The target is a maximum zone-centre phonon frequency without LO shift of 666.6 cm⁻¹, with a tolerance of 20.0 cm⁻¹. There are 15 crystals of space group P2/m to choose from. Each maximum zone-centre phonon frequency without LO shift comes from a PET-MAD-S 1.6+D3(BJ) calculation in UPET. The mean atomic masses of all candidates are known in advance. They are shown below.

```
candidate   mean atomic mass (u)
YSc2GaN4                    38.1
YSc2InN4                    43.7
MgZnCl4                     38.6
SnPb3I8                    146.3
CaMgZn4As4                  62.6
PtSnS4                      73.7
YSc2AlN4                    32.7
BiSbTe3                    142.7
ScAg2AsS4                   58.0
HfPtS4                      83.6
HfPtSe4                    114.9
SbAsTeSe2                   96.4
ScAg2SbS4                   63.8
CaCdI4                     110.0
MgZnBr4                     68.2
```

Among crystals of space group P2/m, a higher mean atomic mass usually goes with a lower maximum zone-centre phonon frequency without LO shift. The search uses this to pick the next candidate.

1. The first candidate is BiSbTe3. Its maximum zone-centre phonon frequency without LO shift comes out as 168.3 cm⁻¹.
2. The value is too low. The next crystal, YSc2InN4, has a lower mean atomic mass of 43.7 u. The result is 628.3 cm⁻¹.
3. The last two results, joined by a straight line, suggest a mean atomic mass of about 35.5 u. YSc2GaN4 is nearest among those left, at 38.1 u. It gives 677.1 cm⁻¹.

The result is within the tolerance of the target. This crystal is the answer, found after three runs.